We wanted to find the biaxial strain in the (0001) plane at which Ag2Au5 (R-3m) had a density of 16.055 g/cm³, give or take 0.020 g/cm³. For that we ran PBE in VASP 6.6.1. Only the settings -1.5, -0.75, 0, +0.75 and +1.5 % are admissible for the calculations.

To begin with we ran at 0 %, and the result was 15.931 g/cm³.

At this point the value was too low. We knew that stretching a crystal usually lowers its density, so we moved to -0.75 %, which gave 16.045 g/cm³.

That fell inside the tolerance, and we were done after two runs.